The task is to pick out, among 9 crystals that contain aluminium, one with a formation energy of 0.2763 eV/atom, within 0.0300 eV/atom. Each candidate is calculated in turn with PBEsol in VASP. For every candidate, the mean nearest-neighbour distance is known from previous calculations, as the following table shows.

\begin{tabular}{lr}
\hline
candidate & mean nearest-neighbour distance (Å) \\
\hline
Al8As7P (P3m1) & 2.431 \\
LaAl3Cu (I4mm) & 2.577 \\
ScZnAlSnN4 (Pm) & 1.983 \\
Al3In2N5 (R3m) & 1.932 \\
Sc3AlIr4 (Im-3m) & 2.718 \\
Al5GaN6 (P3m1) & 1.897 \\
AlTl (Cmmm) & 3.053 \\
Al4CoCu2Ir (P4mm) & 2.519 \\
TiAl3Ni3W (R3m) & 2.469 \\
\hline
\end{tabular}

For crystals that contain aluminium, previous calculations show that those with a larger mean nearest-neighbour distance usually also have a higher formation energy, and the search makes use of this trend.

First in line is ScZnAlSnN4, with a calculated formation energy of −0.7927 eV/atom.

The value lies below the target. A larger mean nearest-neighbour distance is needed, and AlTl, with 3.053 Å, gives 0.2799 eV/atom.

This result is close enough to the target of 0.2763 eV/atom, which makes this crystal the one sought.